I looked for the thickness of a film with (001) faces at which the work function of W3Si4Ge2 (C2/m) hits 4.927 eV (tolerance 0.040 eV), using rSCAN in GPAW. Relaxation was done separately, with PBEsol. Runs are only available at 4.5, 9, 13.5 and 18 Å.

The first run, at 18 Å, gives 4.134 eV. Since the starting run used an extreme setting and fell short, everything left lies on one side of it. 9 Å is next and gives 4.183 eV. That moved the right way but too little. At 4.5 Å I get 4.914 eV. That is close enough, so the search stops after three runs.